Using PBE in CP2K 2026.2, we search for the biaxial strain in the (001) plane at which the mean nearest-neighbour distance of AlIn3P4 (P-43m) lies within 0.0020 Å of 2.4939 Å. In this exercise the calculations can be carried out only at the settings -2.4, -1.2, 0, +1.2 and +2.4 %, so the answer must be chosen from among these values.

Our first run is made at -1.2 %, and it gives 2.4642 Å. At this stage the value is too low. It is known that stretching a crystal usually moves its atoms apart, and so the setting 0 % should bring the value closer to the target. The run gives 2.4740 Å. A straight line through the last two runs reaches the target at about +2.4 %. The nearest available setting is +2.4 %, and it gives 2.4937 Å. The result is within the tolerance of the target, so we stop here, having made three runs.